**Adjusting biaxial strain in the (001) plane to reach a set density for Pb2SeS (C2/m)**

Aim: find the biaxial strain in the (001) plane at which Pb2SeS (C2/m) has a density of 7.98 g/cm³, within 0.01 g/cm³. Calculations with PBEsol in VASP. Runs can be set up at 0, +1, +2 and +3 %. Intermediate settings are not possible.

Initial setting 0 %. Result: 8.07 g/cm³. Current value: too high. Since stretching a crystal usually lowers its density, the next setting is +1 %. Result: 7.97 g/cm³. That meets the target 7.98 g/cm³ within tolerance. Search stopped after two runs. By interpolation between the runs, the exact value 7.98 g/cm³ corresponds to about +0.90 %.